The aim is a minimum direct gap of 2.8 eV (tolerance 0.1 eV) for SiC (zinc blende), to be reached by adjusting the thickness of a hydrogen-capped film with (110) faces. All runs are carried out with GPAW at the LDA level. Only the settings 4.6, 6.2, 7.7 and 9.2 Å can be used for runs.

At 7.7 Å, a value of 2.1 eV is obtained. Too low a value is obtained, and with one run alone the direction cannot be judged. A second run at 6.2 Å gives 2.4 eV. Since the target was approached but not reached, the search is continued to 4.6 Å, where 2.8 eV is obtained. The tolerance is met, and no further runs are needed. In all, three runs were made.